The task is to find the biaxial strain in the (0001) plane that brings the mean nearest-neighbour distance of Ru4Si3Ge (R3) to 2.383 Å, within 0.001 Å, with PET-OMAD-S calculations in UPET 0.3.1. No settings other than -2, -1, 0, +1 and +2 % were accessible to the calculations.

At 0 %, the first run yields 2.392 Å.

The result is too high, and because stretching a crystal usually moves its atoms apart, the search moves to -2 %, where the value is 2.383 Å. With this value inside the tolerance, no further runs are needed.